The lattice parameter a of W (bcc) should come to 3.2436 Å, within 0.0040 Å. The question is which share of W replaced by Au achieves this, and MACE-MPA-0 calculations in MACE 0.3.16 settle it. Runs were possible at a fixed set of values, namely 0, 25, 50, 75 and 100 %.

We start at 50 %. The result is 3.2306 Å.

So far the value is too low. To learn which way to move, we also run at 75 %. That gives 3.2512 Å.

The search ends without a match. Settings 50 % and 75 % are neighbours, and the target of 3.2436 Å lies between their results. Neither result is within the tolerance, though. The closer of the two is 75 %, at 3.2512 Å. A straight line between them would reach the target at about 66 %.